Which share of Hf replaced by Zr brings the volume per atom of Hf4Nb2C3N3 (Pm) to 11.908 Å³, within 0.010 Å³? Calculations with PET-OMat-S, done in UPET, settle this. Calculations can be done at 0, 25, 50, 75 and 100 % and at no other setting.

At 0 %, the first run gives 11.813 Å³. The value from the first run is too low. That run used an extreme setting, so only one direction is left. We take 25 % next. The result is 11.883 Å³.

Right direction, too short a step. Next run further on, at 50 %: 11.947 Å³. Between 25 % and 50 % there is no further setting. The target 11.908 Å³ lies between their results. Neither is within the tolerance. We report 25 % as the closest, with 11.883 Å³. A straight line through the two results gives about 35 %.

The runs are collected in the table below. The order is that of execution.

| share replaced (%) | volume per atom (Å³) |
|---|---|
| 0 | 11.813 |
| 25 | 11.883 |
| 50 | 11.947 |